The aim here is to find the shear strain between [1-100] and [11-20] that gives SnS2 (P6_3mc) a band gap of 1.503 eV, within 0.006 eV. All runs use r2SCAN+D3(BJ)-ATM, in the unnamed plane-wave code. Values can be obtained at 0, +0.75, +1.5 and +2.25 %, but not in between.

At +1.5 %, the first run gives 1.545 eV. This is above the target. A second run, at +0.75 %, is needed to find the direction. It gives 1.587 eV. By a linear estimate from the last two runs, the target lies at about +2.25 %. The next run is at +2.25 %, the closest setting. It gives 1.503 eV. This meets the target of 1.503 eV within the tolerance. The search is complete.